Using PET-OMat-S in UPET 0.3.1, I calculate the formation energy of 12 crystals of space group I-42m that contain selenium one at a time until one gives −0.617 eV/atom within 0.030 eV/atom. The table gives the mean nearest-neighbour distance of each candidate, taken from earlier calculations.

| candidate | mean nearest-neighbour distance (Å) |
|---|---|
| HfCoCu2Se4 | 2.44 |
| BaLi2SnSe4 | 2.68 |
| ZnCu2GeSe4 | 2.43 |
| GaAgHg2Se4 | 2.55 |
| CaCu2GeSe4 | 2.48 |
| MgCu2SiSe4 | 2.39 |
| GaIn3Se4 | 2.71 |
| Rb3VSe4 | 2.72 |
| ZnIn2Se4 | 2.54 |
| TaCu3Se4 | 2.44 |
| Rb3SbSe4 | 2.86 |
| Zn2InCuSe4 | 2.48 |

Among crystals of space group I-42m that contain selenium, those with a larger mean nearest-neighbour distance have mostly shown a lower formation energy in earlier results. I relied on this when selecting candidates.

Starting with MgCu2SiSe4, I obtain a formation energy of −0.531 eV/atom.

The result is too high. I move to a larger mean nearest-neighbour distance and try HfCoCu2Se4 (2.44 Å), which gives −0.435 eV/atom.

The result for HfCoCu2Se4 moved away from the target, against the rule of thumb, so the mean nearest-neighbour distance is not all that counts. I continue the search. To bring the value down, I pick ZnIn2Se4, with a larger mean nearest-neighbour distance (2.54 Å), and get −0.602 eV/atom.

With this result, the search is complete. This is the crystal I was after.